**Locating a required minimum direct gap among crystals that contain gallium**

From a set of 13 crystals that contain gallium, a crystal with a minimum direct gap of 1.84 eV, within 0.06 eV, is to be found. For this, TASK calculations in VASP 6.6.1 are carried out on one candidate after another. Structural relaxation had been performed separately, with r2SCAN, before the values reported here were computed. The table below gives the known mean atomic mass of every candidate.

| candidate | structure | mean atomic mass (u) |
|---|---|---|
| AlGa2Sb3 | P3m1 | 88.6 |
| AlGa3Sb2As2 | Cmm2 | 78.7 |
| InGaZnO4 | R3m | 44.8 |
| Mg2GaCuTe4 | I-42m | 86.5 |
| ScGaN2 | Pmmn | 35.7 |
| AlGa4In3N8 | Pm | 47.6 |
| AlGa3As3P | Pmm2 | 61.5 |
| AlGa4In3As8 | Pm | 78.1 |
| AlGa2In2As5 | I-4m2 | 77.1 |
| LiGaTe2 | P3m1 | 83.0 |
| Ga2InSb3 | Imm2 | 103.3 |
| AlGa2As3 | P3m1 | 65.2 |
| Ga2InAs2P | P3m1 | 72.5 |

Among crystals that contain gallium, earlier results indicate that a higher mean atomic mass mostly goes with a smaller minimum direct gap. The search uses this as a guide.

The first candidate is Ga2InSb3, with a calculated minimum direct gap of 0.46 eV. To bring the result up, a candidate with a lower mean atomic mass is needed. The next calculation is for AlGa3As3P, with a mean atomic mass of 61.5 u, and gives 2.05 eV. A linear estimate through the last two points indicates a mean atomic mass of about 67.0 u for the target. The remaining candidate nearest to this is AlGa2As3, at 65.2 u, which gives 1.85 eV. The result matches the target of 1.84 eV within the tolerance, so this crystal is the one sought, found after three runs.